# Locating a desired band gap among crystals of space group R3m

Among 10 crystals of space group R3m, one with a band gap of 4.578 eV, within 0.200 eV, was searched for by calculating candidates one by one with PBEsol in VASP. The crystal structures used here had previously been relaxed with LDA.

For every candidate, the mean atomic mass is available beforehand, as listed below.

```
candidate    mean atomic mass (u)
TiSi3O8                     21.68
SiC                         20.05
Ta3Co7Mo3                   95.63
Cs2In2Br3F3                 79.22
In2SiS                      72.45
HfSi3O8                     32.56
Ge3Sn                       84.15
Nb3Co7Mo3                   75.32
Al2SbAs                     62.66
Si3SnO8                     27.58
```

In earlier results for crystals of space group R3m, those with a higher mean atomic mass were mostly found to have a smaller band gap, and the candidates were selected accordingly. The first candidate, Cs2In2Br3F3, gives a band gap of 2.359 eV. Next, HfSi3O8 was chosen for its lower mean atomic mass of 32.56 u, since the previous value was too low. It yields 4.670 eV. Since its value matches the target of 4.578 eV within the tolerance, this crystal is the one that was looked for.